# Selecting from crystals that contain iridium by formation energy

The aim is to find, among 12 crystals that contain iridium, one with a formation energy of -0.52 eV/atom (tolerance 0.03 eV/atom). Candidates are calculated one by one using LDA in VASP 6.6.1.

For reference, the mean atomic mass of every candidate is given below.

```
candidate   structure  mean atomic mass (u)
Mn3PdIrMo3         Pm                  93.9
IrRu           P4/mmm                 146.6
TiIrWMo         F-43m                 130.0
Co3IrSi4           R3                  60.2
Ni3IrSi3Ge         Pm                  65.6
PdIr3Si8         Cmmm                  75.6
IrRu2MoO8        Cmm2                  51.5
Ag2PtIr3         P4mm                 164.6
TiAgIr2        P4/mmm                 135.0
Ni2PtIrSi2       P3m1                  93.5
Nb6AuIr         P-4m2                 118.3
TaAgIrMo         Pmm2                 144.2
```

Among crystals that contain iridium, a higher mean atomic mass has mostly gone with a higher formation energy in earlier results. The search used this as a guide.

1. Co3IrSi4 is calculated first and gives -0.71 eV/atom.
2. Too low. Moving to a higher mean atomic mass, the search takes PdIr3Si8, at 75.6 u, which returns -0.51 eV/atom.

The search ends with this crystal, whose result is within the tolerance.